Question: which of 10 crystals of space group P3m1 that contain nitrogen has a formation energy of -1.435 eV/atom, within 0.050 eV/atom? The formation energy is calculated for one candidate at a time with vdW-DF-cx in SIESTA. Known values of the volume per atom, from earlier calculations, are as follows.

```
candidate	volume per atom (Å³)
Ti2V3MoN6	9.12
GaIn3N4	14.97
ZrMoCN	11.45
Al3PN2	13.47
HfTiCN	10.96
TaWN	12.77
GaAl3N4	10.88
AlGaAsN	17.03
ZrHfCN	12.24
Al3SbN2	15.52
```

As earlier results for crystals of space group P3m1 that contain nitrogen show, a larger volume per atom usually means a higher formation energy. Candidates are chosen with this in mind.

The first candidate is TaWN, and its formation energy comes out as -0.593 eV/atom.

That is too high, so a crystal with a smaller volume per atom is next: Ti2V3MoN6, with a volume per atom of 9.12 Å³. It gives -1.527 eV/atom.

Too low. Moving to a larger volume per atom, the next candidate is GaAl3N4 (10.88 Å³), which gives -1.466 eV/atom.

The crystal meets the requirement, so no further candidates are checked. Total: three runs.